Which thickness of a film with (010) faces gives Ga (Cmce) a mean nearest-neighbour distance of 2.65 Å? We accept results within 0.01 Å. The calculations use GPAW with PBE. The choice is limited to 3.9, 7.7, 11.6 and 15.5 Å. A run at a setting in between is not possible.

Our first calculation is at 15.5 Å. It yields 2.63 Å. We started at an extreme setting. The value there is too low. This leaves settings on one side only. Next comes 11.6 Å, with a result of 2.65 Å. That is within the tolerance, so the search stops here.